**Matching a required effective hole mass within a set of crystals that contain indium**

Calculations with PBE in VASP are used to find, among 10 crystals that contain indium, one whose effective hole mass equals 0.602 mₑ within 0.020 mₑ. One candidate is calculated at a time. Each candidate's minimum direct gap has already been calculated. The values are given in the table below.

\begin{tabular}{lrr}
\hline
candidate & structure & minimum direct gap (eV) \\
\hline
KInS2 & R-3m & 2.0 \\
InTlTe2 & I4/mcm & 0.8 \\
Sc2AlInN4 & R3m & 1.6 \\
Sc3Zn2InO8 & Cm & 2.2 \\
YSc3InN5 & R3m & 1.4 \\
Al2GaIn3N6 & P3m1 & 0.4 \\
Ga3In2P5 & I-4m2 & 0.9 \\
YSc2InN4 & P2/m & 0.8 \\
Sc2InBN4 & P2/m & 1.2 \\
AlIn7P8 & P-42m & 0.7 \\
\hline
\end{tabular}

Earlier results for crystals that contain indium show that those with a larger minimum direct gap mostly have a larger effective hole mass. This guides the choice of the next candidate.

1. Calculated first, AlIn7P8 has an effective hole mass of 0.147 mₑ.
2. Since the result is below target, Sc2AlInN4 is chosen for its larger minimum direct gap of 1.6 eV. It gives 0.613 mₑ.

The result is close enough to 0.602 mₑ, so this is the crystal that was looked for. The search took two runs.